The mean nearest-neighbour distance of Fe2BiP (P-6m2) as a function of pressure: locating a target value

Aim of this experiment: find the pressure that brings the mean nearest-neighbour distance of Fe2BiP (P-6m2) to 2.3854 Å (tolerance 0.0030 Å). Method: PBE, as implemented in VASP. The runs can only be carried out at the following settings: 0, 2.5, 5 and 7.5 GPa.

Run 1 is made at 0 GPa. Result: 2.4231 Å. Known from physics: pressure usually brings the atoms closer together. With the current value too high, the search moves to 2.5 GPa and obtains 2.3970 Å.

The last change helped but did not go far enough. Going on to 5 GPa gives 2.3835 Å. This is within tolerance. The answer is 5 GPa, where the value is 2.3835 Å (target 2.3854 Å, three runs in total). Between the runs, an interpolation puts the exact target of 2.3854 Å near 4.65 GPa.